Band gap among films that contain zinc

We seek, among 11 films that contain zinc, a crystal whose band gap is 2.783 eV to within 0.100 eV. Each candidate is calculated in turn using PBE in GPAW. The table lists the mean nearest-neighbour distance of every candidate, taken from earlier calculations.

| candidate | crystal structure | film | mean nearest-neighbour distance (Å) |
|---|---|---|---|
| Zn2CdSeS2(100) | Imm2 | 4.0 Å | 2.3231 |
| ZnCd4Te5(100) | Imm2 | 9.2 Å | 2.7414 |
| MgZn(001) | C2/m | 9.2 Å | 2.7583 |
| ZnGeP2(110) | I-42d | 9.7 Å | 2.3345 |
| Mg3Zn5Al2(100) | – | 8 Å, Al at the surface | 2.6759 |
| ZnTe(110) | zinc blende | 13.1 Å | 2.6335 |
| MgZnO2(11-20) | R3m | 8.2 Å | 1.9367 |
| ZnPt3(111) | Cu3Au type | 9.1 Å | 2.7365 |
| ZnS(11-20) | wurtzite | 5.8 Å | 2.2936 |
| Mg3Zn5In2(100) | – | 8 Å, In at the surface | 2.7733 |
| MgZnF4(100) | P-42_1m | 7.1 Å | 1.9774 |

Among films that contain zinc, a larger mean nearest-neighbour distance mostly goes with a smaller band gap, according to earlier results. The search uses this rule. The first run concerns MgZnF4(100) and gives 4.569 eV. The result exceeds the target. We therefore choose ZnGeP2(110), whose mean nearest-neighbour distance is larger (2.3345 Å), and obtain 0.757 eV. This is too low, so a crystal with a smaller mean nearest-neighbour distance is tried next: ZnS(11-20), whose mean nearest-neighbour distance is 2.2936 Å. It gives 2.717 eV. The condition is satisfied, and the search is complete after three runs.